Among 10 crystals with the spinel structure, we seek one with a maximum zone-centre phonon frequency without LO shift of 673.78 cm⁻¹ within 20.00 cm⁻¹. The calculations use PBEsol as implemented in VASP, one candidate at a time.

Known values of the mean nearest-neighbour distance, from earlier calculations, are listed for each candidate in the table.

```
candidate  mean nearest-neighbour distance (Å)
Cr2CdS4                                   2.40
Al2CuSe4                                  2.42
Ge2SiN4                                   1.85
MgGa2O4                                   1.98
MnGa2O4                                   2.01
Cu2WO4                                    1.92
Mg2TiO4                                   1.91
ZnAl2Se4                                  2.48
CaY2Se4                                   2.81
In2CdO4                                   2.19
```

Previous results on crystals with the spinel structure indicate that the maximum zone-centre phonon frequency without LO shift is mostly lower where the mean nearest-neighbour distance is larger. The search relies on this trend. The search begins with In2CdO4. Its maximum zone-centre phonon frequency without LO shift is 584.33 cm⁻¹. Since the value is below the target, we try MnGa2O4, with a smaller mean nearest-neighbour distance of 2.01 Å. This gives 666.64 cm⁻¹. This lies within the tolerance, so this crystal is the one looked for.